Tuning the volume per atom of Al2GaInO6 (R3) through the biaxial strain in the (0001) plane

In this exercise we ask at which biaxial strain in the (0001) plane the volume per atom of Al2GaInO6 (R3) reaches 10.12 Å³, within 0.02 Å³. We answer the question with PBE calculations in the unnamed code. Only 0, +1, +2 and +3 % are available as settings for the runs, and any answer must be chosen from among them.

As a starting point we take 0 %, and the result is 10.00 Å³. Since the value is too low and stretching a crystal usually gives it more volume, there is no need to test settings on the other side. The next run, at +2 %, produces 10.27 Å³. A linear estimate from the last two runs puts the target at roughly +0.9 %. The nearest setting available is +1 %, which gives 10.13 Å³. This lies within the tolerance of the target, so the search ends here.